The aim was to find the pressure at which the lattice parameter a of CuIrWMo (Pmm2) reached 2.755 Å, within 0.003 Å. This was determined by calculations with PET-OMat-S in UPET. No settings other than 0, 5, 10 and 20 GPa could be used for the runs.

Starting at 5 GPa, the calculation gave a value of 2.736 Å. The current value was too low, and because pressure usually shortens the lattice parameters, the search turned to the side this implied. At 0 GPa the result was 2.754 Å. This met the target of 2.755 Å within the tolerance, and no further runs were made.